**Finding the pressure at which SrHfCu2Sb4 (P4mm) reaches a chosen lattice parameter a**

This part asks at which pressure the lattice parameter a of SrHfCu2Sb4 (P4mm) comes to 4.250 Å, with a tolerance of 0.004 Å. To answer this, calculations were run with PBE in Quantum ESPRESSO 7.5. It should be kept in mind that runs are possible only at 0, 2, 4 and 6 GPa.

The value at 0 GPa, the first setting tried, is 4.303 Å. The current result is too high. From physics it is known that pressure usually shortens the lattice parameters. Following this, the next run used 2 GPa and gave 4.273 Å. A linear estimate from the last two runs gives about 3.5 GPa. The next run is therefore made at 4 GPa, the nearest available setting, and gives 4.251 Å. Since this lies within the tolerance, no further runs are needed.

All of these runs are collected in the following table, in the order they were carried out.

| pressure (GPa) | a (Å) |
|---|---|
| 0 | 4.303 |
| 2 | 4.273 |
| 4 | 4.251 |